**Locating the biaxial strain in the (001) plane that yields a desired density for SiGe2SnO8 (P-1)**

Using SevenNet with SevenNet-0, we search for the biaxial strain in the (001) plane that brings the density of SiGe2SnO8 (P-1) to 5.88 g/cm³ within 0.01 g/cm³. Calculations are available only at -0.5, 0, +0.5 and +1 %.

We start at 0 % and obtain 5.84 g/cm³. The value obtained so far is too low. It is known that stretching a crystal usually lowers its density, so the search moves to −0.5 % and obtains 5.87 g/cm³. The search is complete after two runs, since this value matches the target within the tolerance.